Calculations with PBEsol in VASP, carried out for one candidate at a time, are used to find which of 13 crystals that contain phosphorus has a transverse speed of sound of 1.8 km/s within 0.1 km/s.

Earlier calculations give the mean nearest-neighbour distance of each candidate, as listed in the following table.

\begin{tabular}{lr}
\hline
candidate & mean nearest-neighbour distance (Å) \\
\hline
BaSbPO2 (P4/mmm) & 2.382 \\
K4CdP2 (R-3m) & 2.893 \\
B3SbAsP (Imm2) & 2.063 \\
Ga2In2Sb3P (Amm2) & 2.583 \\
WP (I4\_1md) & 2.447 \\
Al4P3N (Pm-3m) & 2.425 \\
Al3BP4 (P-43m) & 2.161 \\
Mg2Ge2SbAs2P (C2) & 2.446 \\
Ga3SbAsP (Cm) & 2.421 \\
Ga2In3P5 (C2) & 2.414 \\
BaPCl (Cc) & 2.544 \\
AlGa2As2P (P3m1) & 2.406 \\
Al3AsP2 (Cc) & 2.382 \\
\hline
\end{tabular}

Among crystals that contain phosphorus, a larger mean nearest-neighbour distance has in earlier results mostly gone together with a lower transverse speed of sound, and the selection follows this relation.

1. Calculated first, AlGa2As2P has a transverse speed of sound of 3.2 km/s.
2. This is too high, so a crystal with a larger mean nearest-neighbour distance is taken next: BaPCl, whose mean nearest-neighbour distance is 2.544 Å. It gives 1.8 km/s.

This crystal is therefore the one sought, and the search ends.